# Searching crystals of three elements for a given electronic permittivity

The aim is to find, among 8 crystals of three elements, a crystal whose electronic permittivity is 3.6, to within 0.3. Candidates are calculated one after the other using PBE+D2 in Quantum ESPRESSO 7.5. Before these calculations, all structures had been relaxed with PBE. Here are the candidates together with their band gap, as found in earlier calculations.

| candidate | structure | band gap (eV) |
|---|---|---|
| KNbO3 | R3m | 2.5 |
| LiIO3 | P6_3 | 3.7 |
| ScGaN2 | R-3m | 1.5 |
| KZnF3 | cubic perovskite | 3.7 |
| KNbO3 | Amm2 | 2.2 |
| NaNbO3 | R3m | 2.4 |
| RbZnF3 | cubic perovskite | 3.7 |
| ScInN2 | R-3m | 1.9 |

For crystals of three elements, earlier results point to a simple pattern: the band gap and the electronic permittivity tend to move in opposite directions. A larger band gap mostly means a lower electronic permittivity, and the choice follows from that.

A first calculation for ScGaN2 yields an electronic permittivity of 9.0.

That is above the target. Next comes LiIO3, with a larger band gap of 3.7 eV, and it gives 3.6.

That is close enough to 3.6, which makes this the crystal the search was after.